Aim: find the biaxial strain in the (0001) plane at which AlInSbN (R3m) has a mean nearest-neighbour distance of 2.1807 Å (tolerance 0.0010 Å). Method: MACE-MPA-0, run in MACE. The available settings are -2, -1, 0, +1 and +2 %. No runs are possible between or beyond them.

First run at 0 %: 2.1702 Å. As the value is too low and stretching a crystal usually moves its atoms apart, the search moves to +2 %. This gives 2.1806 Å. That meets the target of 2.1807 Å within tolerance. No further runs needed.